Finding the strain along [001] under uniaxial stress that gives La2LuAlO6 (C2/m) a chosen band gap

At what strain along [001] under uniaxial stress does the band gap of La2LuAlO6 (C2/m) come to 3.76 eV, give or take 0.01 eV? This search answers the question with PBE+D3 calculations run in CP2K. Runs are available at -1.6, -0.8, 0, +0.8 and +1.6 % and at no other settings.

The search opens with a run at 0 %, which gives 3.72 eV. Since the result is below the target and one run gives no direction, we add a run at -1.6 %, which yields 3.79 eV.

Drawing a straight line through the last two points puts the target near -0.91 %. We run the closest available setting, -0.8 %, and obtain 3.76 eV. This is within the tolerance, so the search is complete.